Search over pressure for a given lattice parameter a of BiSbTe2Se (R3m)

The aim is to find the pressure at which the lattice parameter a of BiSbTe2Se (R3m) reaches 4.166 Å, within 0.007 Å. This is determined from PBE+D3(BJ) calculations in VASP. Only the following settings can be computed: 0, 1.5, 3 and 6 GPa.

The search begins at 0 GPa, which gives 4.244 Å. The value so far is too high. Since pressure usually shortens the lattice parameters, the next setting is 1.5 GPa, which gives 4.207 Å.

The linear estimate from the last two runs is about 3.2 GPa. The closest setting that can be run is 3 GPa, and it gives 4.171 Å. With this result the target of 4.166 Å is met within the tolerance, after three runs in total.